# Searching crystals with the antifluorite structure for a chosen band gap

Out of 9 crystals with the antifluorite structure, which one comes to a band gap of 2.864 eV, within 0.040 eV? We check the candidates one after another with HSE06@PBE in GPAW 26.7.0. These calculations start from structures that had already been relaxed with another method, PBE. The table below gives the mean atomic mass, which is known for all candidates:

| candidate | mean atomic mass (u) |
|---|---|
| Li2Se | 31 |
| Na2O | 21 |
| Li2O | 10 |
| K2Se | 52 |
| K2Te | 69 |
| Na2S | 26 |
| Rb2Se | 83 |
| Li2Te | 47 |
| Na2Se | 42 |

Among crystals with the antifluorite structure, a higher mean atomic mass has mostly gone together with a smaller band gap in earlier results. That helps decide which candidate to try. The search begins with Li2Te, giving 3.153 eV. The value lies above the target. A crystal with a higher mean atomic mass should help, so K2Te (69 u) is next, giving 2.806 eV. The value lies below the target. A crystal with a lower mean atomic mass should help, so K2Se (52 u) is next, giving 2.898 eV. That matches the target of 2.864 eV, so this crystal is the one the search was after.